Which of 13 crystals of space group P-6m2 that contain tellurium has a density of states near the Fermi level of 0.60 states/eV per atom, within 0.02 states/eV per atom? To answer this, the density of states near the Fermi level is calculated for one candidate at a time with rVV10 in VASP. The following table lists the mean nearest-neighbour distance of the candidates, drawn from calculations carried out earlier.

| candidate | mean nearest-neighbour distance (Å) |
|---|---|
| TaFeTe2Se2 | 2.6420 |
| TiTeS | 2.6526 |
| TiMoTe4 | 2.7949 |
| ZrVTe2S2 | 2.7091 |
| ZrSnTe2S2 | 2.8374 |
| TaMnTe2Se2 | 2.6754 |
| ZrNbTe2S2 | 2.7449 |
| ZrWTe2S2 | 2.7308 |
| ReMoTe4 | 2.7578 |
| ZrMoTe4 | 2.8633 |
| TaCoTe2Se2 | 2.6193 |
| TiTaTe2Se2 | 2.7310 |
| NbWTe4 | 2.8088 |

In earlier results for crystals of space group P-6m2 that contain tellurium, a lower density of states near the Fermi level was mostly found where the mean nearest-neighbour distance was larger. This relation, limited to crystals of space group P-6m2 that contain tellurium, is used to select candidates. The first calculation, for TaCoTe2Se2, yields 0.80 states/eV per atom. This is too high, so the next candidate has a larger mean nearest-neighbour distance: ZrVTe2S2, with 2.7091 Å. It gives 0.90 states/eV per atom. This goes against the rule of thumb: ZrVTe2S2 lies further from the target, showing that mean nearest-neighbour distance is not the whole story. The search goes on. Since the result exceeds the target, TiMoTe4 is chosen next for its larger mean nearest-neighbour distance of 2.7949 Å. Its value is 0.32 states/eV per atom. On a straight line through the two latest results, the target corresponds to a mean nearest-neighbour distance of about 2.7535 Å. Among the remaining candidates ReMoTe4 is nearest, with 2.7578 Å. Its value is 0.59 states/eV per atom. This crystal matches the target within the tolerance and is the one sought.